**Screening crystals that contain silicon for a target minimum direct gap**

Using B3LYP in the unnamed code, we calculate the minimum direct gap of 9 crystals that contain silicon one at a time until we find one at 7.84 eV, within 0.10 eV. Before these calculations, the structures had already been relaxed with PBEsol.

For each candidate we already know the mean atomic mass, as shown below.

| candidate | structure | mean atomic mass (u) |
|---|---|---|
| ZrSi3O8 | Cmmm | 25.3 |
| SiO2 | I-42d | 20.0 |
| Zr2SiGeO8 | Cmm2 | 34.3 |
| SiGeSn2O8 | Cmm2 | 38.8 |
| Hf2SiGeO8 | Cmm2 | 48.8 |
| Si3SnO8 | Cmmm | 27.6 |
| Ti2Pt2SiGe | P-4m2 | 97.8 |
| TiSi3O8 | Cmmm | 21.7 |
| Si3GeO8 | Cmmm | 23.7 |

We let earlier results guide the search. For crystals that contain silicon, those with a higher mean atomic mass have mostly shown a smaller minimum direct gap.

We started with Si3GeO8, which gives 6.25 eV. That is too low, so the next candidate should have a lower mean atomic mass. We chose SiO2, whose mean atomic mass is 20.0 u, and it gives 7.84 eV. That matches the target of 7.84 eV within the tolerance, and the search ends after two runs.